### A crystal with a chosen lattice parameter a among crystals of space group P3m1 that contain selenium

Among 12 crystals of space group P3m1 that contain selenium, we look for one with a lattice parameter a of 4.100 Å, within 0.010 Å. Each candidate is calculated in turn with SevenNet-l3i5 in SevenNet 0.13.0. The table below gives the known mean atomic mass of every candidate.

```
candidate    mean atomic mass (u)
Cd2SeS                       84.0
Mn2HgTe2Se                  107.4
Mg4Hg2TeSe5                  85.1
MgZn2Se3                     65.3
GaCuSe2                      72.8
Zn2Cd2SeS3                   66.3
Zn4Te3Se                     90.4
ZnHgSeS                      94.3
Zn3CdSe2S2                   66.3
MgCd2Se3                     81.0
La2HSeSF                     68.1
Mg2Cu2SeS3                   43.9
```

Previous work on crystals of space group P3m1 that contain selenium shows that their mean atomic masses and lattice parameters a mostly increase together, which guides the selection.

1. First comes La2HSeSF, whose lattice parameter a is 4.149 Å.
2. To lower the result, we choose MgZn2Se3, whose mean atomic mass of 65.3 u is lower. The calculation gives 4.116 Å.
3. The result is above the target. We turn to Mg2Cu2SeS3, whose mean atomic mass is lower at 43.9 u, and obtain 3.890 Å.

No crystal meeting the condition was found in three runs. Taken together with the guiding rule, the results narrow the wanted mean atomic mass to the interval between 43.9 u and 65.3 u. The untried candidates all lie outside it, so the search ends. The closest value obtained was 4.116 Å, for MgZn2Se3.